This entry tracks a search over strain along [010] under uniaxial stress for Zr2V3W4Mo (Cmm2). The target is a volume per atom of 15.78 Å³ within 0.01 Å³, and each run uses PBEsol in VASP 6.6.1. Runs can be done at 0, +1, +2 and +3 % only.

At +2 %, the first calculation returns 15.82 Å³. With the value too high and the fact that stretching a crystal usually gives it more volume, 0 % is the next setting to run. It yields 15.70 Å³. A straight line through the last two runs reaches the target near +1.3 %. The nearest available setting is +1 %, which gives 15.76 Å³. Closing this search with no hit. Best result is 15.76 Å³ from +1 %. The target, 15.78 Å³, falls between the results for the adjacent settings +1 % and +2 %, and a straight line between them would reach it near +1.3 %.

Runs so far, in chronological order:

```
strain (%)	volume per atom (Å³)
2	15.82
0	15.70
1	15.76
```